Locating a prescribed band gap among crystals of space group I-42m

Among 11 crystals of space group I-42m, a crystal is sought whose band gap lies within 0.090 eV of 3.803 eV. The band gap is obtained candidate by candidate from PBE0 calculations in VASP. The geometries were not relaxed in the present calculations. They had been relaxed earlier with r2SCAN.

The table below gives the known mean atomic mass for every candidate.

```
candidate   mean atomic mass (u)
CdAg2SiTe4                   108
Zn2AlAgO4                     41
GaInAg2S4                     66
GaInCu2S4                     55
GaInAu2S4                     88
Zn2AlAgS4                     49
Al2SnPbO6                     48
Zr3HfO8                       48
Cu2HgGeS4                     66
TiAl2PbO6                     41
CaTi2PbO6                     44
```

The choice among the candidates draws on earlier results for crystals of space group I-42m, in which those with a higher mean atomic mass mostly have a smaller band gap.

The first candidate is CdAg2SiTe4, whose band gap comes out as 1.658 eV.

Because the result is too low, a candidate with a lower mean atomic mass followed, namely GaInAu2S4 with 88 u. The calculated value is 1.108 eV.

The result for GaInAu2S4 did not follow the rule of thumb and moved away from the target. The mean atomic mass is therefore not the sole determinant, and the search continues. As the value is too low, the search moved to a lower mean atomic mass, taking Zn2AlAgS4 (49 u). The outcome was 3.759 eV.

The search ends with Zn2AlAgS4, whose value of 3.759 eV satisfies the target of 3.803 eV. In total, three runs were required.